We set out to find which of 9 films with (11-20) faces that contain sulfur has an ionisation energy of 3.92 eV, within 0.06 eV, calculating the ionisation energy with PBE in VASP for one candidate at a time. As a starting point, the mean nearest-neighbour distance of each candidate, obtained in earlier calculations, is given in the table below.

```
candidate,crystal structure,film,mean nearest-neighbour distance (Å)
Zn3TeSeS(11-20),P3m1,8.2 Å,2.404
La2Se2S(11-20),P-6m2,9.3 Å,2.829
KInS2(11-20),R-3m,5.9 Å,2.682
Zn3Cd2SeS4(11-20),R3m,8.0 Å,2.378
Y2Al2SO5(11-20),–,"11 Å, S at the surface",1.994
SrCaTeS(11-20),R3m,4.4 Å,2.790
Y2SO2(11-20),P-3m1,3.8 Å,2.230
MgCd2SeS2(11-20),P3m1,8.4 Å,2.486
Cd5SeS4(11-20),R3m,8.5 Å,2.523
```

Earlier results for films with (11-20) faces that contain sulfur show that those with a larger mean nearest-neighbour distance mostly have a lower ionisation energy, and this was used to guide the choice of candidates. Our starting point was Zn3TeSeS(11-20), for which the calculation gave 5.54 eV. Since the value lay above the target, the next candidate was La2Se2S(11-20), which has a larger mean nearest-neighbour distance of 2.829 Å, and its calculation returned 3.93 eV. This is the crystal that was sought, so the search ended here after two runs.